### Finding the strain along [0001] under uniaxial stress that gives Mg2TiSiO6 (R3) a chosen volume per atom

For Mg2TiSiO6 (R3), the volume per atom should reach 9.809 Å³, within 0.010 Å³. The strain along [0001] under uniaxial stress needed is found with PBE in VASP. The choice is limited to 0, +1, +2 and +3 %, since runs are possible only there.

The first result, at 0 %, is 9.741 Å³.

So far the result is too low, and stretching a crystal usually gives it more volume. The search therefore continues with +1 %, giving 9.808 Å³. The target is reached at +1 %, where the value is 9.808 Å³.